# Finding the pressure that gives Al2GaAs3 (Imm2) the lattice parameter c we want

We want to find the pressure at which Al2GaAs3 (Imm2) has a lattice parameter c of 5.609 Å, give or take 0.007 Å. To get there, we run LDA in GPAW 26.7.0. The runs are limited to 0, 1.5, 3, 4.5 and 6 GPa, with nothing in between.

We start at 6 GPa and get 5.504 Å.
The value so far is too low, and we know that pressure usually shortens the lattice parameters. That points us to 4.5 GPa, which gives 5.533 Å.
If you draw a straight line through the last two points, it reaches the target near 0.6 GPa. So we go to 0 GPa, the closest available, and get 5.631 Å.
A straight line through the last two runs hits the target at about 1.0 GPa. The nearest setting we can use is 1.5 GPa, which gives 5.596 Å.
The target of 5.609 Å lies between the results for 0 GPa and 1.5 GPa, which are neighbouring settings, but neither one is within the tolerance. The closer of the two is 1.5 GPa, at 5.596 Å. A straight line between the two results would hit the target at about 0.9 GPa.

For reference, this is the full list of runs, kept in the order we ran them.

```
pressure (GPa)  c (Å)
6               5.504
4.5             5.533
0               5.631
1.5             5.596
```